### Finding the biaxial strain in the (0001) plane that gives ZrHf2Se5S (P3m1) a chosen strain normal to the plane

The strain normal to the plane of ZrHf2Se5S (P3m1) is to be brought to 0.6 %, within 0.1 %, by a suitable choice of biaxial strain in the (0001) plane. The calculations use LDA in VASP 6.6.1. Runs are possible at -1.6, -0.8, +0.8 and +1.6 %, and not at any setting in between.

The result of the first run, at +1.6 %, is −0.6 %. Here the value is too low, and a crystal that is stretched in a plane usually gets thinner across it. This points to −0.8 % as the next setting, which yields 0.3 %.

A straight line through the last two runs reaches the target at about −1.60 %. The nearest available setting is −1.6 %, which gives 0.6 %. This meets the target of 0.6 % within the tolerance, and no further runs are needed.